At which biaxial strain in the (001) plane does the mean nearest-neighbour distance of ZnO2 (Pa-3) come to 1.6844 Å? The tolerance is 0.0008 Å. To answer this, I ran r2SCAN calculations in the unnamed plane-wave code. Runs are possible only at the following settings: 0, +1, +2 and +3 %.

I started at 0 %. This gives 1.6868 Å. A value above the target at the end of the range leaves only one direction open. The run with +1 % comes next and gives 1.6829 Å. The target of 1.6844 Å cannot be met with the available settings. It lies between the results of the neighbours 0 % and +1 %. Both results are outside the tolerance. The nearest is +1 %, at 1.6829 Å. The target would be reached at about +0.6 % on a straight line between them.